The band gap of CdS (zinc blende) should come to 0.915 eV, within 0.030 eV. The question is which share of S replaced by Se achieves this, and WC calculations in Elk settle it. A separate method, r2SCAN, was used to relax the structures first. Runs were possible at a fixed set of values, namely 0, 25, 50, 75 and 100 %.

We start at 100 %. The result is 0.390 eV. The first run sat at one end of the range of settings, and its result came out too low. That leaves settings on one side only. The next run, at 50 %, gives 0.600 eV. The last step went the right way, but not far enough. The next run goes further, to 0 %, and gives 0.920 eV. That is within the tolerance, so the search ends here.